## Finding the biaxial strain in the (0001) plane that gives HfSeS (P-3m1) a chosen maximum zone-centre phonon frequency without LO shift

Calculations with r2SCAN+rVV10 in the unnamed plane-wave code seek the biaxial strain in the (0001) plane at which the maximum zone-centre phonon frequency without LO shift of HfSeS (P-3m1) equals 333.15 cm⁻¹, within 1.00 cm⁻¹. Runs can be made at -1.5, 0, +1.5 and +3 % only.

The search starts at +3 %. This gives 306.20 cm⁻¹. A result that is too low at an extreme setting leaves settings on one side only. The search therefore continued with +1.5 %. This run gave 315.17 cm⁻¹. By a linear estimate, the target lies at about -1.5 %. The run is made at -1.5 %, the nearest possible setting. It yields 333.31 cm⁻¹. This is close enough to the target. The search took three runs in all.